## A search among crystals that contain aluminium for a wanted band gap

We seek, among 13 crystals that contain aluminium, a crystal with a band gap of 3.623 eV. A deviation of 0.100 eV is accepted. Each candidate is calculated separately with GLLB-SC, using GPAW. The crystal structures had been relaxed beforehand with PBE.

Below, the candidates appear with their known mean atomic mass.

```
candidate    structure  mean atomic mass (u)
AlGaBN3           P3m1                    25
Al2GaP3           P3m1                    36
GaAlN2           P-6m2                    31
Al2InP3           P3m1                    44
Al5BN6            P3m1                    19
AlAgO2            R-3m                    42
GaAlSb2         Pmc2_1                    85
Al2CdTe4           I-4                    97
AlGa3O6             R3                    33
Al2Ga3In3N8         Pm                    45
Ca3Al2N4          C2/c                    26
AlInO3            Imma                    38
YAl3N4            Cmmm                    28
```

We draw on earlier results for crystals that contain aluminium. In these, a higher mean atomic mass usually comes with a smaller band gap. The search is guided accordingly.

First, Al2InP3 is calculated. Its band gap is 2.394 eV. Too low. We move to a lower mean atomic mass and select Ca3Al2N4, with 26 u. There the value is 5.082 eV. A linear estimate from the last two results points to a mean atomic mass near 36 u. The closest candidate left is Al2GaP3, with 36 u. Its value is 2.742 eV. This is too low. The next candidate should have a lower mean atomic mass. We take YAl3N4, with a mean atomic mass of 28 u. It gives 3.628 eV. With this result the target is met. The search ends here.